SiGe3Sn2N8 (Cm): control of the transverse strain by variation of the strain along [001] under uniaxial stress

Calculations with PBEsol, performed in VASP, are used to find the strain along [001] under uniaxial stress that brings the transverse strain of SiGe3Sn2N8 (Cm) to 0.529 % within 0.050 %. Runs are possible at -2.4, -1.2, +1.2 and +2.4 % only, and no other settings were considered.

The initial run is performed at -1.2 % and gives 0.273 %. The last value was found to be too low. This points to the side of -2.4 %, because a crystal that is stretched in one direction usually shrinks across it, and a value of 0.557 % was obtained with that setting. This is within the tolerance of the target, 0.529 %, and the search was ended after two runs. An interpolation between the runs places the exact value of 0.529 % at about -2.28 %.